At which biaxial strain in the (001) plane does the band gap of BaSrZr2O6 (P4/mmm) come to 3.08 eV, within 0.01 eV? This was determined from BLYP calculations in Quantum ESPRESSO 7.5. Prior to these calculations, all structures were relaxed with r2SCAN. Only the settings 0, +1.2, +2.4 and +3.6 % are accessible in the present set of runs.

Our initial setting of 0 % gives 3.36 eV. +1.2 % was tried next, because the first run, made at the end of the range of settings, gave a value that was too high and left candidates on one side only. It gave 3.26 eV. A straight line through the last two runs reaches the target at about +3.4 %. The nearest available setting, +3.6 %, gives 3.08 eV. Since this result is within the tolerance, no further runs were needed. In total, the search took three runs.